Here the target is a mean nearest-neighbour distance of 2.1568 Å for BaSrRu2O6 (Amm2), within 0.0007 Å, and the quantity we vary is the strain along [100] under uniaxial stress. Calculations are done with MACE-MPA-0 in MACE 0.3.16. Keep in mind that calculations are available only at 0, +1, +2 and +3 %, so the answer has to be one of these settings.

Starting at 0 %, we find 2.1513 Å.
So far the result is too low. Recall that stretching a crystal usually moves its atoms apart. Following that, we try +1 % next and obtain 2.1568 Å.
The target is met within the tolerance, and the search is complete.